The mean nearest-neighbour distance of LiGa2Ir (Heusler) should come to 2.5812 Å, within 0.0030 Å. The pressure that achieves this is sought with PBEsol in VASP. Runs are possible only at 0, 3, 6, 9 and 12 GPa.

At 6 GPa, the first result is 2.5715 Å. Current value: too low. It is known that pressure usually brings the atoms closer together. Accordingly, 0 GPa comes next and gives 2.6050 Å. By a linear estimate, the target lies near 4.3 GPa. The next run uses the nearest setting, 3 GPa, and returns 2.5877 Å. The search ends without a match. Between the neighbouring settings 3 GPa and 6 GPa the target of 2.5812 Å is crossed, yet both results miss the tolerance. 3 GPa comes closest, at 2.5877 Å. Linear interpolation puts the target near 4.2 GPa.